We search 11 crystals of space group C2/m for an effective hole mass of 0.38 mₑ within 0.04 mₑ, running PBEsol in VASP 6.6.1 for one candidate after another. The band gap of each candidate is known from earlier calculations:

| candidate | band gap (eV) |
|---|---|
| Ga2Si2O7 | 3.651 |
| Li2LaAlO4 | 2.652 |
| Sc2AlGaN4 | 1.031 |
| BaBi2Cl8 | 2.672 |
| Sc2AlGaInN5 | 0.904 |
| ScBiN2 | 0.321 |
| Ru3OsAs8 | 0.509 |
| In2CoAg3O6 | 0.395 |
| LiCu7O4 | 0.917 |
| Ca2Mg4Te3S3 | 1.378 |
| Sc6GaInN8 | 0.549 |

Previous results for crystals of space group C2/m show band gap and effective hole mass rising together in most cases, with a larger band gap usually paired with a larger effective hole mass. This guides the selection. Starting with Li2LaAlO4, we obtain an effective hole mass of 1.32 mₑ. Above the target, so the search turns to a smaller band gap. In2CoAg3O6, at 0.395 eV, yields 1.20 mₑ. Since the value is too high, we choose ScBiN2, whose band gap is smaller at 0.321 eV. The result is 0.39 mₑ. This is the crystal the search was looking for.